Which of 12 crystals of space group C2/m has a maximum zone-centre phonon frequency without LO shift of 636 cm⁻¹, within 20 cm⁻¹? To find out, the maximum zone-centre phonon frequency without LO shift was calculated for one candidate after another with LDA in SIESTA 5.4.2. Earlier calculations give the volume per atom for every candidate, as shown in the following table.

| candidate | volume per atom (Å³) |
|---|---|
| Sc4InN5 | 11.21 |
| Ge2OF5 | 10.99 |
| Sr2HfSnO6 | 13.07 |
| ZnNiPt2 | 13.17 |
| YSc2N3 | 11.96 |
| TaIr5 | 14.25 |
| Sr2ZrSnO6 | 13.26 |
| In2SeS | 23.37 |
| TiSnS4 | 19.54 |
| Sr2HfPbO6 | 13.76 |
| Li5TaO5 | 9.35 |
| TiNbMo2 | 15.62 |

In earlier results for crystals of space group C2/m, the volume per atom and the maximum zone-centre phonon frequency without LO shift mostly move in opposite directions, with a larger volume per atom going with a lower maximum zone-centre phonon frequency without LO shift, and this guided the choice. The search started with ZnNiPt2, giving a maximum zone-centre phonon frequency without LO shift of 263 cm⁻¹. The value is below the target, so the next candidate has a smaller volume per atom. This is Ge2OF5 (10.99 Å³), which gives 804 cm⁻¹. A linear estimate based on the last two results suggests a volume per atom of about 11.67 Å³. Of the remaining crystals, YSc2N3 (11.96 Å³) lies nearest to this, and its result is 625 cm⁻¹. This lies close enough to the target of 636 cm⁻¹, so the search ended with this crystal after three runs.